**The biaxial strain in the (110) plane that gives MgZnGa4O8 (F-43m) a chosen minimum direct gap**

The target is a minimum direct gap of 2.429 eV for MgZnGa4O8 (F-43m), within 0.040 eV. The setting to vary is biaxial strain in the (110) plane. Each run uses PBE in VASP. The settings at which a calculation may be performed are restricted to -2.4, -1.2, 0, +1.2 and +2.4 %.

A first calculation at 0 % gives 2.754 eV. Too high so far. One point cannot show the trend. The next run is at −1.2 %, and it gives 2.788 eV. The result got worse. The search turns around to +1.2 %. The value there is 2.561 eV. A linear estimate from the last two runs points to about +2.6 %. The run at +2.4 % is the nearest possible. Its value is 2.357 eV. The search ends without a match. +1.2 % and +2.4 % are neighbouring settings. Their results bracket 2.429 eV. Both miss the tolerance. +2.4 % comes closest, with 2.357 eV. Linear interpolation puts the target at about +2.0 %.